# Which of the crystals of space group P3m1 that contain sulfur has the wanted formation energy?

Among 13 crystals of space group P3m1 that contain sulfur, which one reaches a formation energy of -0.46 eV/atom within 0.02 eV/atom? The formation energy is calculated for a single candidate at a time, using PBEsol+D3 in SIESTA.

Before starting, we gather the volumes per atom of the candidates from earlier calculations, as shown in the table below.

```
candidate   volume per atom (Å³)
In4Se3S                     27.5
CdHgSeS                     25.6
Zn2SeS                      20.8
Al4Se3S                     23.5
MgZnCdS3                    21.9
In4Te2SeS                   31.3
Zn4TeS3                     20.6
Hg2SeS                      26.9
Sn4Te3SeS4                  25.1
Cd2SeS                      26.1
In4TeSe2S                   29.3
Cd4TeS3                     25.9
Al2CS                       15.3
```

To choose the next candidate, we rely on a trend seen in earlier results for crystals of space group P3m1 that contain sulfur: a larger volume per atom mostly comes with a higher formation energy.

The first candidate is MgZnCdS3, and its formation energy comes out as -1.00 eV/atom. The value is too low. In4Te2SeS has a larger volume per atom, namely 31.3 Å³, so it comes next, giving -0.40 eV/atom. The straight line through the last two results meets the target at a volume per atom of about 30.4 Å³, so In4TeSe2S, with 29.3 Å³, comes next. It gives -0.47 eV/atom. With this result inside the tolerance, the search has found its crystal after three runs.